I look for the strain along [001] under uniaxial stress that gives Sc2TeO2 (I4/mmm) a density of 5.317 g/cm³, within 0.007 g/cm³. Method: PET-OMAD-S, run in UPET 0.3.1. The available settings are -1, 0, +1 and +2 %, and nothing in between.

I begin with +1 % and get 5.268 g/cm³.

The value so far is too low. Since stretching a crystal usually lowers its density, I moved to −1 %, which gave 5.371 g/cm³.

A linear estimate gives about 0.0 %. I take 0 %, the nearest setting, and get 5.321 g/cm³.

That meets the target of 5.317 g/cm³, and I end the search.

Below are all runs, in the order in which I ran them.

| strain (%) | density (g/cm³) |
|---|---|
| 1 | 5.268 |
| −1 | 5.371 |
| 0 | 5.321 |